**Tuning the longitudinal speed of sound of InBN2 (P-4m2) by means of the biaxial strain in the (110) plane**

Target: a longitudinal speed of sound of 7.57 km/s for InBN2 (P-4m2), within 0.01 km/s. The setting varied is biaxial strain in the (110) plane, and each run is carried out with PBEsol in Quantum ESPRESSO. Runs are possible at -1, -0.5, 0, +0.5 and +1 % and at no other setting.

Starting at -0.5 % gives a value of 7.62 km/s.

The result exceeds the target. To establish the direction, a further run is made at +0.5 %, returning 7.56 km/s.

The result is close enough to 7.57 km/s, and the search stops here after two runs.

An interpolation between the runs puts the exact target of 7.57 km/s at roughly +0.333 %.